Calculations with SevenNet-0 in SevenNet are used to find which of 12 crystals that contain chlorine has a Debye temperature of 96.8 K to within 7.0 K, treating one candidate at a time. The mean atomic mass is already known for each candidate and is listed in the following table.

| candidate | mean atomic mass (u) |
|---|---|
| NaLiH4Cl2O2 (Cmcm) | 13.69 |
| Na3ICl2 (C2/c) | 44.46 |
| CuAgCl2 (P3m1) | 60.58 |
| Na2Hf3Cl8 (R-3m) | 66.54 |
| Rb4ClF3 (Pm-3m) | 54.29 |
| Tl2Ag2AsCl (Pmn2_1) | 122.48 |
| Na6I5Cl (C2/m) | 67.32 |
| CsGaCl3 (Fm-3m) | 61.80 |
| Cs2CdPbBr3Cl3 (Pmmm) | 93.15 |
| La2C2BrN4Cl (Pm) | 47.32 |
| Pb2ClF3 (R3m) | 84.47 |
| La2C2BrN4Cl (P-1) | 47.32 |

Among crystals that contain chlorine, earlier results indicate that a higher mean atomic mass mostly goes with a lower Debye temperature. The search uses this as a guide.

For CsGaCl3, the first candidate, the result is 191.8 K.

This is above the target, so a crystal with a higher mean atomic mass is taken next. The choice is Cs2CdPbBr3Cl3, whose mean atomic mass is 93.15 u, and it gives 144.8 K.

As the value is too high, a candidate with a higher mean atomic mass is selected, namely Tl2Ag2AsCl, with 122.48 u. Its result is 93.5 K.

This result, 93.5 K for Tl2Ag2AsCl, satisfies the target, and the search concludes.